At which pressure does the lattice parameter c of ZrSi3Ge2C2 (R3m) reach 43.30 Å, within 0.07 Å? Calculations with PBEsol in Quantum ESPRESSO 7.5 can answer this. Runs were possible at a fixed set of settings only. These were 0, 4, 8, 12 and 16 GPa.

The first run is at 0 GPa. It gives 43.74 Å. The search tries 4 GPa next and gets 43.27 Å. The reason for this choice is simple. The value was too high, and pressure usually shortens the lattice parameters. The value is within the tolerance. No further runs are needed.